The question addressed is which of 12 crystals that contain calcium has an effective electron mass of 0.181 mₑ, within 0.020 mₑ. The effective electron mass is calculated one candidate at a time with PBE in VASP. The band gap of each candidate, as known from earlier calculations, is listed in the following table.

```
candidate      structure  band gap (eV)
CaSc2Si2O8         P-3c1            4.8
CaZrO3              Imma            3.6
Ca2Li2SbAs          P4mm            0.8
CaSnB2O6             R-3            3.7
CaY2Se4           spinel            2.2
Ca2PbCl6           P-3m1            4.0
Ca2PbF6            P-3m1            4.8
CaMg2HgS4            R3m            1.3
CaMg2Sb2           P-3m1            0.8
BaSrCaMgSi2O8       P3m1            4.7
BaCaTi2O6         P4/mmm            1.8
CaZnCd2O4             Pm            0.7
```

The selection is guided by a trend seen in earlier results for crystals that contain calcium: where the band gap is larger, the effective electron mass is mostly larger as well. A first calculation was made for CaMg2HgS4, giving 0.413 mₑ. The last result lies above the target, which points to a crystal with a smaller band gap. CaZnCd2O4, at 0.7 eV, produces 0.180 mₑ. Since this crystal meets the target, it is taken as the result of the search, which required two runs.